The search covers 15 crystals of space group Pm. For each candidate, GPAW calculates the band gap with revPBE. The target is 0.6 eV, with a tolerance of 0.1 eV. The structures used here come from a prior relaxation with PBEsol. The table below gives the known mean atomic mass of each candidate.

\begin{tabular}{lr}
\hline
candidate & mean atomic mass (u) \\
\hline
ZrNi3Si3Ge & 53 \\
Co2Cu3Ag & 69 \\
Ga5Sb2AsP2 & 73 \\
In2B2AsPN2 & 48 \\
Co2Ni2SiGe & 56 \\
YAl2Ga4InN8 & 41 \\
Pb2SeSO6 & 62 \\
ScAl2GaO6 & 26 \\
BaCaHf2O6 & 63 \\
Hf3NiSi4 & 88 \\
B6Sb2AsP3 & 40 \\
TaNbO5 & 51 \\
Si3Ge3N8 & 30 \\
Pd3Pt2IrSi3 & 110 \\
Sr2SeSO6 & 38 \\
\hline
\end{tabular}

Among crystals of space group Pm, a higher mean atomic mass mostly goes with a smaller band gap. The search uses this to choose the next candidate.

The first candidate is Hf3NiSi4. Its band gap comes out as 0.0 eV.

The value falls short of the target. A crystal with a lower mean atomic mass is chosen next: Ga5Sb2AsP2, at 73 u. It gives 0.3 eV.

The last two results define a straight line in mean atomic mass. This line meets the target near 58 u. Co2Ni2SiGe is nearest to that, at 56 u, and gives 0.0 eV.

For Co2Ni2SiGe, the value went the wrong way. The mean atomic mass alone does not determine the result. The search goes on. Since the value is too low, the next crystal needs a lower mean atomic mass. In2B2AsPN2 has a mean atomic mass of 48 u. Its calculated value is 0.0 eV.

The value is too low. B6Sb2AsP3 is calculated next, because its mean atomic mass of 40 u is lower. The result is 0.6 eV.

This is the crystal the search was looking for. It was found after five runs.